Task: find the share of Fe replaced by Cr that brings the lattice parameter a of Fe2CoO4 (spinel) to 8.200 Å (tolerance 0.010 Å). Method: PBE, program: VASP 6.6.1. The set of settings for which results can be obtained is limited to 0, 25, 50, 75 and 100 %.

A first calculation at 75 % returns 8.332 Å.

The value lies above the target. With only one run, the direction is unknown, so 100 % is tried next. It yields 8.408 Å.

Fitting a straight line to the last two runs gives roughly 32 %. The closest setting is 25 %, where the value is 8.198 Å.

The tolerance is met, so no further run is needed.